We searched for the strain along [010] under uniaxial stress that brings the volume per atom of Mg2SiGeO6 (Cc) to 11.87 Å³ within 0.01 Å³, calculating each setting with PBE in VASP 6.6.1. The available runs are restricted to 0, +1.2, +2.4 and +3.6 %, and intermediate settings were not computed.

Starting at 0 %, we obtain 11.73 Å³. Given that stretching a crystal usually gives it more volume, a value that is too low points toward +1.2 %, and the run there gave 11.80 Å³.

A linear estimate from the last two runs points to about +2.4 %. We used +2.4 %, as near to this as possible, and found 11.87 Å³. The target, 11.87 Å³, is thus reached within the tolerance after three runs, and the search ends.

The table below lists all runs described above, in the order in which they were made.

| strain (%) | volume per atom (Å³) |
|---|---|
| 0 | 11.73 |
| 1.2 | 11.80 |
| 2.4 | 11.87 |